This search determines the biaxial strain in the (10-10) plane that gives MnFe2 (CdI2 type) a density of 7.59 g/cm³ within 0.01 g/cm³. Each run is an MEAM calculation in LAMMPS. Results can be obtained for -1.5, -0.75, 0, +0.75 and +1.5 %, and for no setting in between or beyond.

The first run, at -1.5 %, gives 7.89 g/cm³. The value so far is too high. Since stretching a crystal usually lowers its density, the next setting is 0 %, which gives 7.74 g/cm³. From a straight line through the two latest points, the target lies at about +1.50 %. At +1.5 %, the nearest setting, the result is 7.59 g/cm³. With this result the target of 7.59 g/cm³ is met within the tolerance, after three runs in total.